Finding a crystal with a set longitudinal speed of sound among crystals of space group P6_3mc

The question was which of 13 crystals of space group P6_3mc has a longitudinal speed of sound of 6.144 km/s, within 0.100 km/s. We calculated the longitudinal speed of sound for one candidate at a time with MACE-MPA-0 in MACE.

For each candidate, the mean atomic mass was known beforehand:

```json
[
  {"candidate": "MgZn4O5", "mean atomic mass (u)": 36.58},
  {"candidate": "CrAlWC", "mean atomic mass (u)": 68.71},
  {"candidate": "SrCaMg4", "mean atomic mass (u)": 37.49},
  {"candidate": "ZnHg3S4", "mean atomic mass (u)": 99.42},
  {"candidate": "Zn2CdO3", "mean atomic mass (u)": 48.53},
  {"candidate": "MgZnSe2", "mean atomic mass (u)": 61.91},
  {"candidate": "ZrAlWC", "mean atomic mass (u)": 78.51},
  {"candidate": "AlInCO", "mean atomic mass (u)": 42.45},
  {"candidate": "MgZn2O3", "mean atomic mass (u)": 33.84},
  {"candidate": "NdAuPb", "mean atomic mass (u)": 182.80},
  {"candidate": "LiZnGe", "mean atomic mass (u)": 48.32},
  {"candidate": "CrAlMoC", "mean atomic mass (u)": 46.73},
  {"candidate": "SrIn2SbP", "mean atomic mass (u)": 94.00}
]
```

Earlier results had shown that, for crystals of space group P6_3mc, the mean atomic mass and longitudinal speed of sound mostly move in opposite directions, a higher mean atomic mass going with a lower longitudinal speed of sound. This informed the choice.

The search began with Zn2CdO3. Its longitudinal speed of sound was 5.078 km/s. The result fell short of the target, so we went to MgZn2O3, whose mean atomic mass of 33.84 u is lower. It gave 6.354 km/s. The last two results, on a straight line, pointed to a mean atomic mass of about 36.26 u. Among those left, MgZn4O5 (36.58 u) was nearest. Its result was 6.125 km/s. This crystal met 6.144 km/s, which ended the search after three runs.